## Finding the strain along [001] under uniaxial stress at which Co3O4 (Fd-3m) reaches a target transverse strain

Which strain along [001] under uniaxial stress gives Co3O4 (Fd-3m) a transverse strain of -0.34 %, allowing 0.07 %? The answer comes from calculations with PET-MAD-S 1.6, run in UPET. Runs can only be done at -1.5, -0.75, +0.75 and +1.5 %. Nothing in between is available.

At -1.5 %, the first calculation yields 0.66 %. We know that a crystal that is stretched in one direction usually shrinks across it. With the value so far too high, the next setting to try is -0.75 %. It gives 0.33 %. Joining the last two results by a straight line gives about +0.77 % for the target. At +0.75 %, the nearest setting, the result is -0.32 %. This lies within the tolerance, and the search ends.